At which strain along [0001] under uniaxial stress the transverse strain of InN (wurtzite) comes to 0.154 %, within 0.030 %, is settled here by calculations with PBE+D4 in VASP 6.6.1. Only the settings -1, -0.5, +0.5 and +1 % were available for the runs.

At +0.5 %, the first run yields -0.133 %. It is known that a crystal that is stretched in one direction usually shrinks across it. With the present value too low, the next run therefore uses -0.5 %, which yields 0.139 %. With this value inside the tolerance, the search is complete after two runs.